### A search among crystals that contain selenium for a given band gap

To find a crystal among 13 crystals that contain selenium whose band gap equals 2.10 eV within 0.10 eV, we calculated the band gap candidate by candidate using HSE06@PBE in GPAW. The crystal structures used in these calculations had been relaxed beforehand with PBEsol.

The table below gives the known mean atomic mass for every candidate.

| candidate | structure | mean atomic mass (u) |
|---|---|---|
| LiIn2AgSe4 | I-4 | 82.54 |
| Bi2Se3 | Pnma | 130.97 |
| Zn2TeSe | R3m | 84.33 |
| Ba2SrSeO6 | Fm-3m | 53.72 |
| Sn4SeS7 | R3m | 64.85 |
| ZnBeSe2 | R3m | 58.08 |
| Mg6TeSeS4 | P3m1 | 40.05 |
| Li4SeS | R-3m | 23.13 |
| GeSnSeS | R3m | 75.59 |
| CdHgSnSe2S2 | C2 | 93.40 |
| Rb2SeS2N2O3 | Pm | 39.00 |
| Zn2SeS | Cm | 60.45 |
| BeCd3Se2S2 | P3m1 | 71.04 |

Earlier results for crystals that contain selenium show that those with a higher mean atomic mass mostly have a smaller band gap, and this trend guided the choice among the candidates.

1. The initial calculation, for LiIn2AgSe4, gives 1.69 eV.
2. As the value lies below the target, the search continued with BeCd3Se2S2, which has a lower mean atomic mass of 71.04 u and gives 1.81 eV.
3. A straight line through the last two results puts the target at a mean atomic mass of about 43.25 u. Of those left, Mg6TeSeS4 comes nearest (40.05 u), and it gives 1.98 eV.
4. This is below the target, so we turned to a crystal with a lower mean atomic mass, namely Rb2SeS2N2O3 (39.00 u), which gives 2.03 eV.

With agreement within the tolerance, this crystal is the one sought, found after four runs.